The aim is to find the pressure at which the lattice parameter a of SnBiSbS4 (I-4m2) reaches 5.6335 Å, within 0.0040 Å. This is determined from PBE calculations in VASP. The available settings are limited to 0, 1, 2 and 3 GPa.

The first run, at 0 GPa, gives 5.6634 Å. So far the result is too high. It is known that pressure usually shortens the lattice parameters. This points to 1 GPa as the next setting, and it gives 5.6322 Å. With this result the target of 5.6335 Å is met within the tolerance, after two runs in total.